Finding the pressure that gives Mg2SnO4 (spinel) a prescribed maximum zone-centre phonon frequency without LO shift

Calculations with PBEsol in VASP 6.6.1 are used to determine the pressure at which the maximum zone-centre phonon frequency without LO shift of Mg2SnO4 (spinel) equals 728.2 cm⁻¹, within 3.0 cm⁻¹. Only a limited set of settings is available for the calculations, namely 0, 2.5, 5 and 10 GPa.

At 0 GPa, the calculation yields 698.8 cm⁻¹. A result that is too low was obtained at the extreme setting used first. Hence only the settings on the remaining side need be considered. With 5 GPa, the value 728.7 cm⁻¹ is found. The required value, 728.2 cm⁻¹, is reproduced within the tolerance, and the search is concluded.